Finding a target volume per atom among crystals of space group Pm-3m that contain antimony

Our goal is a volume per atom of 29.7 Å³, within 0.9 Å³, among 9 crystals of space group Pm-3m that contain antimony. We run SevenNet-0 in SevenNet on one candidate at a time.

Each candidate comes with a known mean atomic mass, listed below.

```
candidate    mean atomic mass (u)
Zn3SbAs                      78.6
GaIn3Sb4                    112.7
Mn4Co8PbSb3                  79.0
Ga3InSb4                    101.4
Mn4Co8Pb3Sb                  89.7
Sb                          121.8
Sr3SbAs                      91.9
Mg3SbN                       41.7
La4BiSb3                    141.2
```

Among crystals of space group Pm-3m that contain antimony, a higher mean atomic mass mostly goes with a larger volume per atom, according to earlier results. That helps us decide which candidate to try.

1. We start with La4BiSb3, which gives 35.5 Å³.
2. Too high. We pick Sb, whose mean atomic mass is lower at 121.8 u, and obtain 30.0 Å³.

Its value is close enough to 29.7 Å³, which makes it the crystal we wanted. The search took two runs.